Setting the band gap of Cs4TiGeCl12 (R-3m) by variation of pressure

For Cs4TiGeCl12 (R-3m), the pressure is varied until the band gap comes to 2.038 eV within 0.010 eV. Method: PBE, program: SIESTA. Calculations can be carried out at 0, 2, 4 and 8 GPa and at no other settings.

Run 1, at 0 GPa: 2.241 eV.

Since the first run, at the outermost setting, came out too high, the search is confined to the settings on one side of it. The next run, at 4 GPa, gave 2.125 eV.

The last two runs, joined by a straight line, put the target near 7.0 GPa. At 8 GPa, the nearest available setting, 2.040 eV is obtained.

This falls within the tolerance, so no further settings were tried.